On the choice of strain along [010] under uniaxial stress that gives Mg3Zn5Se4S4 (Pm) a desired volume per atom

For Mg3Zn5Se4S4 (Pm), the aim is to find the strain along [010] under uniaxial stress at which the volume per atom comes to 23.22 Å³ within 0.01 Å³. Calculations with MACE-MPA-0, carried out in MACE 0.3.16, settle the matter. Only the settings -1.5, -0.75, 0, +0.75 and +1.5 % are open to calculation, which means that the value in question has to be located within this fixed set.

We begin at 0 %, where the calculation gives 23.16 Å³. It is known that stretching a crystal usually gives it more volume. With the current value too low, this fixes the side on which the search must continue, and the run with +0.75 % returned 23.22 Å³. The result falls within the tolerance of the target, and the search is complete after two runs.